## Search over pressure for a target minimum direct gap in Lu2Ge2O5 (P-3m1)

Goal: find the pressure at which Lu2Ge2O5 (P-3m1) has a minimum direct gap of 0.93 eV within 0.01 eV, using PBE calculations in VASP 6.6.1. Runs are possible only at 0, 1.5, 3, 4.5 and 6 GPa.

At 0 GPa, the first run gives 1.04 eV. With the first run at a limit of the range and its value too high, the remaining choices all lie on one side. The run at 1.5 GPa yields 0.95 eV. Not yet far enough. At 3 GPa, further along, the value is 0.90 eV. Neither 1.5 GPa nor 3 GPa hits the target of 0.93 eV within the tolerance, although the two neighbouring settings bracket it. With 0.95 eV, 1.5 GPa comes closest. On a straight line between their results, the target falls at about 2.1 GPa.